Target: a band gap of 1.181 eV (tolerance 0.010 eV) for Ta3SbO10 (Pmm2), adjusted through the strain along [001] under uniaxial stress. Method: PBEsol, VASP 6.6.1. The computed settings are restricted to -1.2, 0, +1.2 and +2.4 %.

The first run, at 0 %, gives 1.263 eV.

This is above the target. A single run does not show which direction to take, so a second run was made at -1.2 %, giving 1.333 eV.

A linear estimate based on the last two runs gives about +1.4 %. Of the available settings, +1.2 % is closest. It yields 1.182 eV.

This value lies within the tolerance of the target, and the search stops here.